There are 15 crystals that contain copper to choose from. We want one whose transverse speed of sound is 2.31 km/s, within 0.06 km/s, and we calculate one candidate at a time with PET-OMat-S in UPET. We start from what is known. The following table lists the mean atomic mass of each candidate.

```
candidate      structure  mean atomic mass (u)
Ni2Cu2Ir            R-3m                  87.3
In2Cu2Bi            P3m1                 113.1
Al4CoCu3            P3m1                  44.7
CuAu2Sn3              Cm                 135.6
Cd2Cu3AgI8            C2                 109.9
In2NiCu4Ag            Pm                  81.3
TiZnCu2Se2S2        Aem2                  57.8
CuAu3         Cu3Au type                 163.6
Al3Cu2Ag          P4/mmm                  52.7
Co3Cu2Pt2         I4/mmm                  99.2
GaCuHg2S4            I-4                  82.8
InCuAuSb            P3m1                 124.3
Co3Cu              P-3m1                  60.1
Co2Cu2Ag            R-3m                  70.6
ZrCu2PbSe4            Pm                  92.7
```

In earlier results for crystals that contain copper, crystals with a higher mean atomic mass mostly show a lower transverse speed of sound. The choice of candidate follows this trend.

1. The first candidate is Co3Cu, which gives 2.92 km/s.
2. That is too high, so next we pick a crystal with a higher mean atomic mass: ZrCu2PbSe4, at 92.7 u. It gives 1.93 km/s.
3. A straight line through the last two results puts the target at a mean atomic mass of about 80.2 u. Of the crystals left, In2NiCu4Ag comes nearest, with 81.3 u. It gives 1.78 km/s.
4. This is a setback. In2NiCu4Ag lands further from the target, contrary to the rule of thumb, which shows that the mean atomic mass is not the only factor. We keep searching. We are below the target, so the next crystal should have a lower mean atomic mass. Co2Cu2Ag fits, with 70.6 u, and gives 2.34 km/s.

This is within the tolerance of the target, so this crystal is the one we were looking for.